## Adjusting pressure in Ba2LaTaO6 (C2/m) until the lattice parameter b matches the target

I am searching for the pressure that brings the lattice parameter b of Ba2LaTaO6 (C2/m) to 5.9663 Å, within 0.0080 Å. Each run is a PBEsol calculation in SIESTA. I can only run the calculations at 0, 2.5, 5 and 10 GPa.

At 10 GPa the result is 5.8923 Å. So far the result is too low. I know that pressure usually shortens the lattice parameters, so the next setting to try was 2.5 GPa. It gave 6.0120 Å.

Drawing a straight line through the last two points puts the target near 5.4 GPa. At 5 GPa, the nearest available, the result is 5.9698 Å. Close enough to 5.9663 Å. Search done.